The question is which pressure brings the Fermi velocity of MoP (WC type) to 6.40 ×10⁵ m/s, within 0.02 ×10⁵ m/s. It is answered with PBEsol in FLEUR MaX-R8.1. Values are available at 0, 2.5, 5 and 10 GPa. Other settings have no entries.

At 0 GPa, the first run gives 6.29 ×10⁵ m/s. The first run used a setting at one end of the range. Its result was too low. Only settings on one side are left. The next run uses 5 GPa and gives 6.50 ×10⁵ m/s. A straight line through the last two runs reaches the target at about 2.6 GPa. The nearest available setting is 2.5 GPa. It gives 6.39 ×10⁵ m/s. This is within the tolerance. The search ends here.